### Finding the biaxial strain in the (0001) plane that gives Hg2SeS (P3m1) its wanted volume per atom

At which biaxial strain in the (0001) plane does the volume per atom of Hg2SeS (P3m1) reach 28.35 Å³, within 0.08 Å³? Calculations with PBE in ABINIT answer this. Only the settings -2.4, -1.2, 0, +1.2 and +2.4 % are available for a run, and the search stays within them.

A first run at 0 % returns 28.72 Å³. At this point the value is too high. The next run uses -1.2 %, because stretching a crystal usually gives it more volume, and it gives 28.31 Å³. The search ends here, since the result matches 28.35 Å³ within the tolerance.